We are given 12 crystals that contain iridium and need one with a longitudinal speed of sound of 5.082 km/s, to within 0.050 km/s. Candidates are calculated one by one using PET-OMat-S in UPET 0.3.1.

Already available for each candidate is its mean atomic mass, as listed here.

```
candidate            mean atomic mass (u)
Ni2AuIr (Pmmm)                     126.64
Co4Ir (C2/m)                        85.59
TaAgIrMo (Pmm2)                    144.25
Al3RhIr2 (P4/mmm)                   94.72
Co7Ir (Fmmm)                        75.59
IrRu5WMo (Amm2)                    122.17
CuPtIrRu (P4mm)                    137.98
NiIr (Pmmm)                        125.46
NiIrSi4 (P4/mmm)                    60.54
Y4MgScIr2 (R-3m)                   101.17
Ni2Ir3Si10 (I4/mmm)                 64.99
MnIr3N (Pm-3m)                     129.12
```

Earlier results for crystals that contain iridium show that those with a higher mean atomic mass mostly have a lower longitudinal speed of sound. This guides the choice of the next candidate.

To start, we take NiIrSi4, which gives 5.569 km/s.

Too high, then. Next is Co4Ir, whose mean atomic mass of 85.59 u is higher, and it yields 4.996 km/s.

Drawing a straight line through the last two points suggests a mean atomic mass of roughly 81.83 u. We take Co7Ir, with 75.59 u, and obtain 5.113 km/s.

Here we have found the crystal in question, and no further run is needed.